Which of 11 films with (11-20) faces has a surface energy of 1.198 J/m², within 0.070 J/m²? The surface energy was calculated for one candidate at a time with MACE-MPA-0+D3(BJ) in MACE 0.3.16.

The mean nearest-neighbour distance of each candidate is known from earlier calculations and is listed in the table below.

\begin{tabular}{lrrr}
\hline
candidate & crystal structure & film & mean nearest-neighbour distance (Å) \\
\hline
GaIn2P3(11-20) & P3m1 & 8.1 Å & 2.434 \\
Al2InP2N(11-20) & P3m1 & 3.7 Å & 2.116 \\
Ti2Pt2SiGe(11-20) & R3m & 4.2 Å & 2.487 \\
YScAl2N4(11-20) & R-3m & 4.7 Å & 2.060 \\
ZnO(11-20) & wurtzite & 9.9 Å & 1.950 \\
ScInO3(11-20) & P3m1 & 6.7 Å & 2.063 \\
MgCd4Te2Se3(11-20) & R3m & 8.8 Å & 2.646 \\
BaHgO2(11-20) & R-3m & 6.3 Å & 2.143 \\
Li2TaSbO6(11-20) & R-3 & 7.8 Å & 1.920 \\
MgBeO2(11-20) & P3m1 & 4.5 Å & 1.667 \\
In5Sb2AsP2(11-20) & R3m & 4.4 Å & 2.604 \\
\hline
\end{tabular}

The selection is guided by earlier results for films with (11-20) faces: in these, a larger mean nearest-neighbour distance mostly goes with a lower surface energy. The search begins with Al2InP2N(11-20), which gives 0.566 J/m². To raise the result, a candidate with a smaller mean nearest-neighbour distance is needed. Li2TaSbO6(11-20), at 1.920 Å, gives 1.555 J/m². The last two results define a straight line. It reaches the target at a mean nearest-neighbour distance of about 1.991 Å. Among those left, ZnO(11-20) is closest, at 1.950 Å, and gives 1.252 J/m². Since the value is within the tolerance, this crystal is identified as the one sought, and no further candidates need to be examined.